Using VASP 6.6.1 with r2SCAN, we locate the pressure at which In3Ag2Au3Pd4 (P-3m1) reaches a density of 13.142 g/cm³ to within 0.050 g/cm³. The available settings are limited to 0, 3, 6, 9 and 12 GPa.

Our starting point is 12 GPa, with a result of 13.567 g/cm³. So far the result is too high. From physics, pressure raises the density. This points to 9 GPa, and the run gives 13.355 g/cm³. A straight line through the last two runs reaches the target at about 6.0 GPa. The nearest available setting is 6 GPa, which gives 13.128 g/cm³. The result meets the target of 13.142 g/cm³ within the tolerance, so the search stops after three runs.

We summarize all of these runs in the table below, listed in the order in which they ran.

```
pressure (GPa)  density (g/cm³)
12                       13.567
9                        13.355
6                        13.128
```